Candidate by candidate, LDA calculations in SIESTA 5.4.2 test 12 crystals of space group C2/c for a density within 0.20 g/cm³ of 2.78 g/cm³. Below, each candidate appears with its known mean atomic mass.

| candidate | mean atomic mass (u) |
|---|---|
| Ge3TeSe2 | 83.9 |
| Sc2InN3 | 41.1 |
| BiO2 | 80.3 |
| MgGeO3 | 29.0 |
| ZrTaNbN3 | 67.9 |
| V2O5 | 26.0 |
| TiTaNbN3 | 60.6 |
| Sn3TeSe2 | 106.9 |
| SbO2 | 51.3 |
| Sc2AlN3 | 26.5 |
| SnF4 | 38.9 |
| LiMgBO3 | 15.0 |

Earlier results for crystals of space group C2/c show that those with a higher mean atomic mass mostly have a higher density as well. This trend guides the choice of candidates. For Ge3TeSe2, the first candidate, the calculation returns 6.05 g/cm³. To bring the value down, we try Sc2InN3, with a mean atomic mass of 41.1 u, which is lower. It returns 5.98 g/cm³. Too high. We turn to LiMgBO3, whose mean atomic mass is lower at 15.0 u, and obtain 2.88 g/cm³. The result meets the target of 2.78 g/cm³, so this crystal is the answer.